Looking for the right ionisation energy among films that contain silicon

We have 13 films that contain silicon and want the one with an ionisation energy of 3.84 eV, allowing 0.10 eV. The ionisation energy is calculated with WC in SIESTA for one candidate at a time. The structures used here come from an earlier relaxation with PBEsol. Earlier calculations give the band gap of each candidate, listed in the table below.

```
candidate        crystal structure                               film  band gap (eV)
SiGe2Sn(11-20)                 R3m                    8.2 Å, H-capped          1.099
Li4SiGeO6(010)                  Cm                              4.7 Å          4.133
Si2Ge3Sn(11-20)               P3m1                    6.1 Å, H-capped          1.527
SiO2(0001)                  P3_221                              5.5 Å          3.553
Si4GeSn(010)                    Cm                    4.0 Å, H-capped          2.009
MgSiAs2(110)                 I-42d                             10.5 Å          0.927
MgSiO3(100)                   C2/m                             15.5 Å          3.172
Si5C(100)                     Imm2                              3.5 Å          0.841
SiGeO4(110)                 C222_1                             10.0 Å          3.552
TiPdSi(110)           half-Heusler                             10.3 Å          0.165
LiSiNO(100)                 Pca2_1                              7.8 Å          3.561
SiC(110)               zinc blende                    6.2 Å, H-capped          2.409
SiGe2Cl(001)                     –  10 Å, H-capped, Cl at the surface          0.717
```

We pick candidates with one trend in mind. In earlier results for films that contain silicon, a larger band gap mostly came with a higher ionisation energy.

Our first run is for Si5C(100), which gives 5.08 eV. Too high. Next is TiPdSi(110), whose band gap is smaller, at 0.165 eV. Its result is 3.91 eV. This lies within the tolerance of the target, so we have found our crystal.